## Screening crystals that contain zinc by band gap

We search 10 crystals that contain zinc for a band gap of 3.2 eV, allowing 0.1 eV. One candidate at a time is calculated with r2SCAN+D3(BJ) in the unnamed code.

Table: volume per atom for each candidate, taken from earlier calculations.

```
candidate    structure  volume per atom (Å³)
Zn3GaInO6          R3m                 11.64
ZnH2O2           P-3m1                  7.91
Zn6Sb3BrCl2       P31m                 27.32
ZnSn2O3         P2_1/m                 17.06
Zn2SiGeSe6          R3                 21.85
ZnSe            P6_222                 20.24
TiZn2SnO6           R3                 10.77
Zn3AlInO6          R3m                 11.33
Zn2InCuS4        I-42m                 20.05
Zn2AlAgS4        I-42m                 20.06
```

Among crystals that contain zinc, a larger volume per atom mostly goes with a smaller band gap, as earlier results show. The search uses this to pick candidates. Starting with Zn2AlAgS4, the band gap comes out as 2.5 eV. This is too low, so the next candidate has a smaller volume per atom: ZnSn2O3, at 17.06 Å³. It gives 1.2 eV. The result for ZnSn2O3 moved away from the target, against the rule of thumb. So the volume per atom is not all that counts, and the search goes on. Being too low, the result points towards a smaller volume per atom, so ZnH2O2 is tried next. Its volume per atom is 7.91 Å³, and it yields 3.2 eV. Its value matches the target of 3.2 eV within the tolerance, so this is the crystal we were looking for.